Using tblite with GFN1-xTB, I determine at which biaxial strain in the (010) plane the volume per atom of Ge11Sn5 (Pmm2) is 26.76 Å³, to within 0.04 Å³. I can run the calculations only at the following settings: -1.5, -0.75, 0, +0.75 and +1.5 %.

At +1.5 %, the first calculation yields 27.02 Å³. The last run left the value too high. Given that stretching a crystal usually gives it more volume, the next setting should be +0.75 %. With it I get 26.79 Å³. The result lies within the tolerance. I end the search after two runs.